Finding the biaxial strain in its plane that gives ZnPbSe2 (single layer) a chosen band gap

This section looks for the biaxial strain in its plane at which ZnPbSe2 (single layer) has a band gap of 0.41 eV. A deviation of 0.04 eV is allowed. The calculations use LDA in GPAW. These calculations start from structures that had already been relaxed with PBE. Runs are possible only at the following settings: 0, +1.5, +3 and +4.5 %.

The first run, at 0 %, gives 1.03 eV. A value above the target at the end of the range leaves only one direction open. The run with +1.5 % comes next and gives 0.72 eV. A linear estimate from the last two runs puts the target near +3.0 %. The closest setting I can use is +3 %. The result there is 0.43 eV. The result matches 0.41 eV within the tolerance. So the search stops after three runs.

The following table gives each run in the order of calculation.

| strain (%) | band gap (eV) |
|---|---|
| 0 | 1.03 |
| 1.5 | 0.72 |
| 3 | 0.43 |